The search covers 11 crystals of four elements. Minimum direct gap is calculated successively with vdW-DF-cx in SIESTA until a value within 0.100 eV of 3.449 eV is found. All structures had been relaxed beforehand using r2SCAN+D3(BJ). The following table lists the known mean atomic mass of each candidate.

```
candidate    structure  mean atomic mass (u)
HfSn2SeS5           Cm                  72.8
Ga6In2Se5S3       P3m1                  71.2
SnH9C3Cl        P2_1/m                  14.2
SnH9C3I         P2_1/m                  20.8
TiAs2O6F2        P-3m1                  30.2
TiN2O6F2         P-3m1                  19.1
TiP2O6F2         P-3m1                  22.2
H6C6Br3N        P2_1/m                  20.7
TiSb2O6F2        P-3m1                  38.7
Mo2TeSe2S       P2_1/m                  84.9
WMo3Se2S6           Pm                  68.5
```

In earlier results for crystals of four elements, mean atomic mass and minimum direct gap mostly move in opposite directions: a higher mean atomic mass means a smaller minimum direct gap. This informs which candidate is tried.

Ga6In2Se5S3 is calculated first. Result: 0.778 eV.

This is too low, so a crystal with a lower mean atomic mass is next: H6C6Br3N, with 20.7 u. It gives 3.485 eV.

The result matches 3.449 eV, so this crystal is the one sought. The search ends after two runs.